The task is to find which of 15 crystals of space group C2/m reaches a maximum zone-centre phonon frequency without LO shift of 363 cm⁻¹ ±30 cm⁻¹. Candidates are run one by one with PBEsol in the unnamed code.

Here are the candidates with their mean nearest-neighbour distance, taken from earlier calculations:

| candidate | mean nearest-neighbour distance (Å) |
|---|---|
| Sc3AlN4 | 2.157 |
| Zr2V2ReW | 2.747 |
| Ca5SeS4 | 2.814 |
| HfSe4C | 2.077 |
| Sr4TaRhO8 | 2.111 |
| Sr2CaMgCu4As4 | 2.606 |
| Nb4Ag2O11 | 1.892 |
| HfSiO4 | 1.749 |
| CdSn5S6 | 2.769 |
| Ta4NbMo | 2.769 |
| Sr2MgB2S6 | 2.092 |
| Sc2S3 | 2.493 |
| Sc6AlN7 | 2.184 |
| In3Cu2 | 2.711 |
| Si3SnO8 | 1.806 |

Among crystals of space group C2/m, those with a larger mean nearest-neighbour distance have mostly had a lower maximum zone-centre phonon frequency without LO shift in earlier results. That guides which candidate to try. First up: HfSe4C, giving 874 cm⁻¹. Above the target. A larger mean nearest-neighbour distance is tried with Zr2V2ReW (2.747 Å), which gives 340 cm⁻¹. That is the one, so no further candidates need to be checked.